This section determines the biaxial strain in the (110) plane that brings the strain normal to the plane of NiO (rock salt) to 0.9 % within 0.2 %. The calculations use PBE in VASP. The calculations cover only the settings -1.6, -0.8, +0.8 and +1.6 %.

At +1.6 %, the starting point, the calculation yields −1.7 %. The value so far is too low. Since a crystal that is stretched in a plane usually gets thinner across it, the next run moves to −0.8 %, which gives 0.9 %. The value falls within the tolerance, which concludes the search.